Calculations with r2SCAN, carried out in the unnamed plane-wave code, are used to find the share of Si replaced by Sn that brings the lattice parameter a of Si (I4/mmm) to 7.3894 Å, within 0.0700 Å. The data cover the settings 0, 25, 50, 75 and 100 % and no others.

The first run, at 0 %, gives 6.6541 Å.

Too low a value at the very first setting, which lies at one end of the range, leaves settings on one side only. Of these, 50 % is tried next and gives 7.3411 Å.

The search is complete after two runs, since the result lies within the tolerance.